Which of these 10 crystals that contain silicon comes to a minimum direct gap of 4.192 eV within 0.100 eV? Candidates are taken one at a time, with PBEsol calculations in Quantum ESPRESSO. From earlier work, the formation energy of each candidate is as follows.

```
candidate,formation energy (eV/atom)
Zn2SiGeN4 (Pc),-0.620
Si4GePbN8 (F-43m),-0.613
MgSiAs2 (I-42d),-0.286
Mg2SiS4 (spinel),-1.057
Na2SiO3 (Cmc2_1),-2.396
K2SiO3 (Cmc2_1),-2.376
Mg2SiGeSe6 (R3),-0.576
Ti2SiGeO8 (I-4m2),-2.594
SiO2 (P6_222),-2.869
Ti3Si3N8 (P-6),-1.275
```

Previous results suggest that, for crystals that contain silicon, the minimum direct gap is mostly smaller where the formation energy is higher. Candidates are picked with this in mind.

We begin with K2SiO3. Its minimum direct gap is calculated as 3.998 eV. That is too low, so a crystal with a lower formation energy is next: Na2SiO3, whose formation energy is -2.396 eV/atom. It gives 4.258 eV. That matches the target of 4.192 eV. Search closed after two runs.